For Ti2SiGe (P-6m2), the biaxial strain in the (0001) plane that gives a Fermi velocity of 3.731 ×10⁵ m/s within 0.020 ×10⁵ m/s is determined with r2SCAN, using VASP 6.6.1. Only the settings -2.4, -1.6, -0.8 and 0 % are available for runs.

A first run is made at 0 % and gives 4.128 ×10⁵ m/s. The first run was made at one end of the available settings, and its value was too high. Only settings on one side remain, so −0.8 % was run next. It gave 3.952 ×10⁵ m/s. A straight-line estimate through the last two points gives about −1.80 %. The nearest available setting is −1.6 %, and it yields 3.829 ×10⁵ m/s. A straight line through the last two runs reaches the target at about −2.24 %. The nearest available setting, −2.4 %, gives 3.730 ×10⁵ m/s. The tolerance is met, and the search is concluded after four runs.